This section identifies a crystal among 12 films that contain gallium whose surface energy equals 1.41 J/m² within 0.07 J/m². Each candidate is calculated in turn with r2SCAN+D3(BJ) in the unnamed plane-wave code. Earlier calculations provide the mean nearest-neighbour distance of each candidate, listed in the following table.

| candidate | crystal structure | film | mean nearest-neighbour distance (Å) |
|---|---|---|---|
| Al3GaO6(11-20) | R-3 | 9.8 Å | 1.80 |
| GaAlN2(100) | P-4m2 | 11.0 Å | 1.87 |
| Sc4AlGaN6(010) | C2/m | 9.2 Å | 2.05 |
| Ga2SiGeO7(010) | Cm | 4.1 Å | 1.76 |
| GaHgSbTe(11-20) | R3m | 4.4 Å | 2.64 |
| GaInO3(10-11) | R-3 | 8.6 Å | 1.91 |
| InGaZnO4(11-20) | R3m | 8.2 Å | 1.94 |
| YGaIn2N4(010) | Cm | 7.1 Å | 2.01 |
| GaIn2AsP2(010) | Cc | 12.3 Å | 2.43 |
| Ga2O3(100) | Pbcn | 3.7 Å | 1.89 |
| Al2GaAsP2(010) | Imm2 | 3.9 Å | 2.30 |
| Ga3Sb2P(010) | Imm2 | 18.7 Å | 2.45 |

The choice of candidates follows a trend seen in earlier results for films that contain gallium. In these, a larger mean nearest-neighbour distance usually comes with a lower surface energy.

The first candidate is Al3GaO6(11-20), whose surface energy comes out at 1.96 J/m².

The value exceeds the target. We therefore choose YGaIn2N4(010), whose mean nearest-neighbour distance is larger at 2.01 Å, and obtain 1.44 J/m².

The search ends with YGaIn2N4(010), whose value of 1.44 J/m² matches 1.41 J/m² within the tolerance.